Here we search 13 crystals of space group P3m1 for a bulk modulus of 52.93 GPa, allowing 1.00 GPa either way. Every calculation is a Stillinger-Weber run in LAMMPS, made for one candidate before moving on. For each candidate the volume per atom has been calculated before, and the values are listed in the table.

```
candidate     volume per atom (Å³)
Cd2HgSe2S                    26.86
Zn4Hg2SeS5                   21.83
Zn2CdHgSe4                   25.18
ZnHgS2                       22.31
Cd6SeS5                      25.29
Zn2HgS3                      21.48
Zn3HgTe4                     29.62
Hg4SeS3                      25.83
Zn5Cd3S8                     21.55
ZnHgSe2                      25.27
Cd3TeSeS                     28.63
Cd6TeSe3S2                   27.64
Cd4Hg2Te3Se3                 30.73
```

Among crystals of space group P3m1, a larger volume per atom has mostly gone with a lower bulk modulus in earlier results, and this guides which candidate to try. The search opens with Zn2HgS3, which gives 85.07 GPa. That is too high, so we turn to a crystal with a larger volume per atom: Cd3TeSeS, whose volume per atom is 28.63 Å³. It gives 50.05 GPa. A linear estimate from the last two results points to a volume per atom of roughly 28.04 Å³. Among those not yet tried, Cd6TeSe3S2 lies nearest with 27.64 Å³, and we obtain 53.15 GPa. This is the crystal that meets the target of 52.93 GPa, and we stop after three runs.